A target Debye temperature among crystals of space group R3m

Which of the 16 crystals of space group R3m has a Debye temperature of 191 K, within 10 K? We calculate the Debye temperature of one candidate after another with MACE-MPA-0 in MACE.

Earlier calculations provide the mean nearest-neighbour distance for each of the candidates, which we collect in the table below.

| candidate | mean nearest-neighbour distance (Å) |
|---|---|
| Ga2AsP | 2.408 |
| AlInCdO4 | 2.017 |
| In8As4P3N | 2.495 |
| Al4SbAs2P | 2.458 |
| Ga5As4P | 2.452 |
| TlAuP2 | 2.475 |
| CdAl2O4 | 1.925 |
| Li2Ag | 2.812 |
| InTlP2 | 2.592 |
| ZrWSiC | 2.287 |
| CoNi3Ag4 | 2.657 |
| AlInO3 | 1.954 |
| TiCoSi2Ge2 | 2.401 |
| Al7Sb3P4 | 2.453 |
| Al2In5Sb7 | 2.780 |
| AlInSbN | 2.170 |

Among crystals of space group R3m, a larger mean nearest-neighbour distance has mostly gone together with a lower Debye temperature in earlier results. This trend, which we apply only within crystals of space group R3m, guides our choice. The search starts with Al4SbAs2P, for which the result is 352 K. The result is too high, so we pick Li2Ag, which has a larger mean nearest-neighbour distance of 2.812 Å. Its calculation gives 196 K. The search is thus finished after two runs, since this crystal is the one we set out to find.